Which of these 9 crystals of three elements has a transverse speed of sound of 1.64 km/s, within 0.10 km/s? We find out by running PBE in VASP on one candidate at a time.

The mean atomic mass is known for each crystal, and we list it below:

```
candidate	structure	mean atomic mass (u)
AlGaO3	R32	28.9
BaAgBi	P6_3/mmc	151.4
Sc3GaN4	P4/mmm	32.6
HfPtSi	half-Heusler	133.9
Zn3SeS2	P3m1	56.5
Si2GeO6	C2	25.0
InBN2	P-4m2	38.4
SiGe2C3	Cm	34.9
WSO6	R-3	39.0
```

If we look at earlier results for crystals of three elements, a higher mean atomic mass mostly comes with a lower transverse speed of sound. We choose the next candidate with that in mind.

Our first calculation, for Sc3GaN4, gives a transverse speed of sound of 5.38 km/s. That is too high, so we pick a crystal with a higher mean atomic mass: BaAgBi, at 151.4 u, which gives 1.70 km/s. That matches what we want, so this crystal is our answer.